Which biaxial strain in the (0001) plane gives CoPdO2 (R-3m) a density of 8.25 g/cm³, within 0.02 g/cm³, is determined here by calculations with PET-OMAD-S in UPET. Runs could be performed at -1, 0, +1 and +2 % and at no other settings.

The search begins at 0 %, which gives 8.14 g/cm³.

Here the value was too low, and stretching a crystal usually lowers its density. The next setting chosen on that basis was -1 %, giving 8.26 g/cm³.

That result is within the tolerance, and no further runs were needed.